I looked for the pressure at which the lattice parameter c of Al6C3N2 (R-3m) comes to 39.7940 Å, within 0.0400 Å, using r2SCAN in VASP. The available settings for runs are 0, 3, 6 and 12 GPa, and no others.

Starting at 0 GPa gives 40.2196 Å. The value so far is too high. Since pressure usually shortens the lattice parameters, the next run was 3 GPa, which gave 40.0039 Å. A linear estimate through the last two runs gives about 5.9 GPa. 6 GPa is the nearest setting there, with 39.8005 Å. The result is within the tolerance. The search is finished after three runs.